Calculations with LAMMPS 22 Jul 2025, using rigid-ion Morse, are performed candidate by candidate in order to find which of 15 crystals that contain calcium has a Debye temperature of 610.90 K, within 10.00 K.

The mean atomic mass is already known for every candidate and is listed in the following table.

```
candidate,structure,mean atomic mass (u)
CaMgTi2O6,Imm2,25.6
SrCaO2,P4/nmm,39.9
SrCaSn2O6,P4/mmm,46.1
Ca3MgO4,P4/mmm,26.1
CaZnO2,P3m1,34.4
Ba2CaTi3O9,Cmmm,40.2
SrCaO2,R-3m,39.9
BaCa2Ti3O9,Cmmm,33.7
BaCaSn2O6,Fm-3m,51.1
Ca2ZrTiO6,P4mm,31.5
BaCaZr2O6,Fm-3m,45.6
CaO,rock salt,28.0
Ba3Sr2CaO6,P-62m,60.3
BaCaZr2O6,P4/mmm,45.6
Ba4CaSn5O15,P4/mmm,56.9
```

The choice is guided by earlier results for crystals that contain calcium, in which the Debye temperature is mostly lower where the mean atomic mass is higher.

1. For BaCaSn2O6, the first crystal calculated, the Debye temperature is 535.44 K.
2. To raise the result, a candidate with a lower mean atomic mass is needed, and BaCaZr2O6 (P4/mmm) (45.6 u) is calculated next, giving 586.80 K.
3. This is too low, so a crystal with a lower mean atomic mass is taken next: Ba2CaTi3O9, whose mean atomic mass is 40.2 u. It gives 581.27 K.
4. That Ba2CaTi3O9 moves the result away from the target indicates that the mean atomic mass is only a partial guide. The search is continued. Being too low, the result points towards a lower mean atomic mass. The choice falls on SrCaO2 (R-3m) (39.9 u), which gives 461.74 K.
5. The calculation for SrCaO2 (R-3m) runs counter to the rule of thumb and takes the result further from the target. Clearly, the mean atomic mass is not the whole story, and the search continues. As the result falls short of the target, the next candidate should have a lower mean atomic mass. CaO, with 28.0 u, yields 608.95 K.

The result agrees with the target of 610.90 K to within the tolerance, so this crystal is the one required.